**Which of the crystals of space group P6_3/mmc that contain tellurium has the wanted density**

The question is which of the 11 crystals of space group P6_3/mmc that contain tellurium reaches a density of 7.18 g/cm³ within 0.10 g/cm³. Each candidate gets its own calculation with PBE in VASP.

Known beforehand is the mean atomic mass of every candidate:

| candidate | mean atomic mass (u) |
|---|---|
| Pt2Te | 173 |
| Mg7Te | 37 |
| ScTe | 86 |
| Sn2TeS | 99 |
| Si3Te | 53 |
| SiTe3 | 103 |
| HgTe | 164 |
| CoTeH | 63 |
| Cd2TeO | 92 |
| InTe3 | 124 |
| SnTe3 | 125 |

Among crystals of space group P6_3/mmc that contain tellurium, those with a higher mean atomic mass mostly have a higher density. Earlier results show this. The search uses it.

The first candidate is SiTe3. Its density comes out at 5.92 g/cm³. The result lies below the target. Next is InTe3, with a higher mean atomic mass of 124 u. It gives 6.85 g/cm³. Joining the last two results with a straight line gives a target mean atomic mass of about 131 u. Next is SnTe3, the closest left at 125 u. It gives 7.21 g/cm³. This crystal matches the target. The search ends after three runs.